This search asks which of 10 crystals of space group C222_1 that contain germanium reaches a mean nearest-neighbour distance of 2.552 Å, with a tolerance of 0.040 Å. The calculations use PBEsol in VASP and treat the candidates one by one. Before calculating anything, we collect the known mean atomic mass of every candidate in a table.

| candidate | mean atomic mass (u) |
|---|---|
| Li2HgGeO4 | 43.9 |
| GeO2 | 34.9 |
| Na2ZnGeO4 | 31.0 |
| SiGeO4 | 27.5 |
| Ti2Si3Ge | 42.1 |
| Ba2SiGe3 | 86.8 |
| Ba2Si3Ge | 71.9 |
| Si4GeSn | 50.6 |
| Ti2SiGe3 | 57.0 |
| GeSnF4 | 44.6 |

A helpful pattern comes from earlier results for crystals of space group C222_1 that contain germanium: when the mean atomic mass is higher, the mean nearest-neighbour distance is mostly larger too. We use this to decide where to look. A first calculation for Na2ZnGeO4 gives 1.916 Å. To bring the value up toward the target, we pick a crystal with a higher mean atomic mass, namely Si4GeSn with 50.6 u. It yields 2.417 Å. A linear estimate from the last two results gives a mean atomic mass of about 55.9 u. The closest remaining candidate is Ti2SiGe3, at 57.0 u. The result is 2.573 Å. Since this result falls within the tolerance, we have found the crystal that matches 2.552 Å, after three runs.